# Choosing the strain along [111] under uniaxial stress that gives BP (zinc blende) a target volume per atom

We want the strain along [111] under uniaxial stress that brings the volume per atom of BP (zinc blende) to 12.08 Å³, with a tolerance of 0.02 Å³. To find it, we run calculations with GFN1-xTB in tblite at several settings. For this exercise, a calculation can be done at -2.4, -1.2, 0, +1.2 and +2.4 %, but not in between or beyond these values.

We start at -2.4 %. The result is 11.76 Å³.

So far the result is too low. Here it helps that stretching a crystal usually gives it more volume. Following that, we move to 0 %, which gives 11.97 Å³.

Drawing a straight line through the last two points, we expect the target near +1.3 %. We run the closest setting, +1.2 %, and get 12.07 Å³.

The result falls within the tolerance, so the search is finished after three runs.